**Finding a crystal with the wanted maximum zone-centre phonon frequency without LO shift among crystals of space group P2/m**

To find which of 10 crystals of space group P2/m had a maximum zone-centre phonon frequency without LO shift of 187 cm⁻¹ (tolerance 8 cm⁻¹), I calculated the maximum zone-centre phonon frequency without LO shift candidate by candidate using SevenNet 0.13.0 with SevenNet-l3i5.

Each candidate's mean atomic mass was known in advance and is given here.

| candidate | mean atomic mass (u) |
|---|---|
| FeCo2Pt | 92.20 |
| LuScF6 | 41.74 |
| MgSnPb4S6 | 97.01 |
| FeCoNi | 57.82 |
| Ni2CuAgSn4 | 95.46 |
| LaLuF6 | 53.48 |
| TiNbCu2 | 66.97 |
| Fe2CoNi | 57.33 |
| Cu3AuSn4 | 107.81 |
| Co2NiRuSi8 | 41.86 |

Among crystals of space group P2/m, earlier results showed mean atomic mass and maximum zone-centre phonon frequency without LO shift mostly moving in opposite directions: a higher mean atomic mass usually meant a lower maximum zone-centre phonon frequency without LO shift. This guided the choice. First I calculated Fe2CoNi. Its maximum zone-centre phonon frequency without LO shift was 326 cm⁻¹. That was too high, so I took a crystal with a higher mean atomic mass next: FeCo2Pt, with a mean atomic mass of 92.20 u. It gave 254 cm⁻¹. The result was above the target, so the next candidate needed a higher mean atomic mass. I chose Cu3AuSn4 (107.81 u), which gave 191 cm⁻¹. Since that was close enough to 187 cm⁻¹, this crystal was the one sought.